# Matching a desired band gap within a set of crystals that contain lithium

In this example we ask which of 11 crystals that contain lithium has a band gap of 3.6 eV, within 0.2 eV. The band gap is calculated for one candidate at a time, using PBEsol in FLEUR MaX-R8.1. These calculations start from crystal structures that had been relaxed with r2SCAN. To guide the search we use the mean atomic mass, which is known for each candidate and shown in the following table.

| candidate | mean atomic mass (u) |
|---|---|
| LiIn2Rh (Heusler) | 85 |
| LiZn3 (P6_3/mmc) | 51 |
| LiAgCl2 (R-3m) | 46 |
| LiF (wurtzite) | 13 |
| LiNi2Sn (Heusler) | 61 |
| NaLiY2Te4 (Cm) | 90 |
| LiCl (CsCl type) | 21 |
| LiZn (Fd-3m) | 36 |
| K2LiScCl6 (Fm-3m) | 34 |
| Li2O (antifluorite) | 10 |
| LiAlC (half-Heusler) | 15 |

Within crystals that contain lithium, earlier results show that the band gap is mostly smaller when the mean atomic mass is higher. This observation guides the choice that follows.

1. A first calculation is made for LiCl. The result is 4.3 eV.
2. Since the value is too high, the next candidate should have a higher mean atomic mass. We take K2LiScCl6 (34 u) and find 3.7 eV.

The result for K2LiScCl6, 3.7 eV, is close enough to the target of 3.6 eV. In total, two runs were needed.